The target is an ionisation energy of 8.93 eV, within 0.10 eV. There are 9 sheets that contain molybdenum to choose from. Candidates are calculated one by one, using r2SCAN+rVV10 in VASP 6.6.1.

We start from known values. Earlier calculations give the mean nearest-neighbour distance of all candidates, listed here.

```
candidate	form	mean nearest-neighbour distance (Å)
Hg2MoO4	single layer	1.90
MoSe2	single layer	2.53
WMoSe2S2	single layer	2.45
CdMoTeO6	single layer	1.86
WMoTe3Se	2 layers	2.63
WMoSe4	2 layers	2.53
MoO3	single layer	1.76
MoTe2	3 layers	2.72
Mo2SeS3	2 layers	2.42
```

Among sheets that contain molybdenum, a larger mean nearest-neighbour distance mostly goes with a lower ionisation energy. Earlier results show this. We use it to pick the next candidate.

Hg2MoO4 is calculated first. The result is 7.31 eV. The result is below the target. A crystal with a smaller mean nearest-neighbour distance is needed. MoO3 has a mean nearest-neighbour distance of 1.76 Å, and it gives 8.88 eV. That is close enough to 8.93 eV. So this crystal is the answer. It took two runs.